## Matching a wanted minimum direct gap within a set of crystals of space group P3m1

We search among 11 crystals of space group P3m1 for one with a minimum direct gap of 2.237 eV. A difference of 0.050 eV is allowed. Each candidate is calculated in turn with PBE0 in PySCF 2.15.1. The crystal structures were relaxed beforehand with PBEsol. The mean atomic mass is already known for every candidate. The table lists it.

| candidate | mean atomic mass (u) |
|---|---|
| AlBN2 | 16 |
| AlBSbP | 48 |
| Ag2ICl | 95 |
| AlB2SbP2 | 39 |
| AlIn2As3 | 80 |
| Ga3AsP2 | 58 |
| Cd3SeS2 | 80 |
| Cu2ICl | 72 |
| LiGaS2 | 35 |
| Pb2TeS | 144 |
| GaBP2 | 36 |

Earlier results for crystals of space group P3m1 show a pattern. Those with a higher mean atomic mass mostly have a smaller minimum direct gap. We use this to choose the next candidate. The search begins with Ga3AsP2, which gives 2.777 eV. This is too high. So we pick a crystal with a higher mean atomic mass: Cu2ICl, with 72 u. It gives 2.252 eV. The result for Cu2ICl, 2.252 eV, lies within the tolerance. We stop after two runs.